The task is to find the biaxial strain in the (110) plane that puts the volume per atom of BaMoO3 (cubic perovskite) at 13.25 Å³, with a tolerance of 0.03 Å³. We calculate with PBEsol, using GPAW. The available settings are -2, -1, 0, +1 and +2 %. There are no runs at any other setting.

We start at -2 %. That gives 12.66 Å³. We know that stretching a crystal usually gives it more volume. With the current value too low, that points to 0 %, and the run there gives 12.95 Å³. A linear estimate from the last two runs gives about +2.1 %. The closest available setting is +2 %, and it gives 13.26 Å³. Inside the tolerance. The search finishes after three runs.